## Sc2SiGeO7 (Cm): locating a target density as a function of pressure

The pressure required for the density of Sc2SiGeO7 (Cm) to reach 4.019 g/cm³, within a tolerance of 0.020 g/cm³, is located by a series of MACE-MPA-0 runs in MACE 0.3.16. No settings other than 0, 4, 8 and 12 GPa were available for the calculations.

A value of 3.700 g/cm³ results from the initial calculation at 0 GPa.

4 GPa was tried next, because the value so far was too low and pressure raises the density. It gave 3.800 g/cm³.

A linear estimate from the last two runs places the target near 12.8 GPa, so the closest available setting, 12 GPa, is used next and yields 4.011 g/cm³.

The target of 4.019 g/cm³ is thus met within the tolerance, and no further runs were required.